# Tuning the strain normal to the plane of InAs (wurtzite) through the biaxial strain in the (11-20) plane

The aim of this part of the work was to locate the biaxial strain in the (11-20) plane for which the strain normal to the plane of InAs (wurtzite) equals -0.80 % within a tolerance of 0.10 %. The calculations were carried out with GFN1-xTB in tblite 0.8.0. Since runs are possible only at -1, -0.5, +0.5 and +1 %, the answer is restricted to these values.

We began at +0.5 %, where the calculation yields -0.55 %. It is known that a crystal that is stretched in a plane usually gets thinner across it. As the current result was too high, this pointed to +1 % as the next setting, and the run there gave -1.09 %. The search closed without success. Of the two adjacent settings +0.5 % and +1 %, whose results enclose the target of -0.80 %, +0.5 % comes nearer with -0.55 %, but still lies outside the tolerance, as does the other. Interpolating linearly between them gives about +0.73 % for the target.